The goal is a lattice parameter a of 4.049 Å for Pt3Sn (Cu3Au type), with a tolerance of 0.002 Å. We vary the pressure and calculate each case with PBE in SIESTA 5.4.2. Not every setting can be computed. The runs are limited to 0, 2, 4 and 8 GPa.

The first run, at 0 GPa, gives 4.075 Å. Here the result is too high. Since pressure usually shortens the lattice parameters, we can tell where to look rather than guess. The next run uses 2 GPa, and it yields 4.061 Å. The last two runs define a straight line. It meets the target at about 3.7 GPa, so we take the nearest setting, 4 GPa. The result is 4.048 Å. The result lies within the tolerance, so no further runs are needed.